# Crystals with the zinc-blende structure: locating a target width of the top valence band

Calculations with PBE in the unnamed code, done one candidate at a time, are used to find which of 9 crystals with the zinc-blende structure has a width of the top valence band of 0.33 eV within 0.03 eV. From earlier calculations, the shortest interatomic distance of every candidate is already known:

```
candidate  shortest distance (Å)
NaCl                       2.708
InP                        2.581
GaP                        2.384
BeS                        2.111
BP                         1.969
BeTe                       2.452
ZnTe                       2.676
AlP                        2.385
AlSb                       2.696
```

Among crystals with the zinc-blende structure, a larger shortest interatomic distance has mostly gone with a smaller width of the top valence band in earlier results, and the search uses this to choose.

The search opens with InP, whose width of the top valence band comes out as 2.69 eV.

Too high a value calls for a larger shortest interatomic distance. The candidate NaCl, with 2.708 Å, is calculated next and gives 0.33 eV.

That value meets the target of 0.33 eV, so this crystal is the one looked for.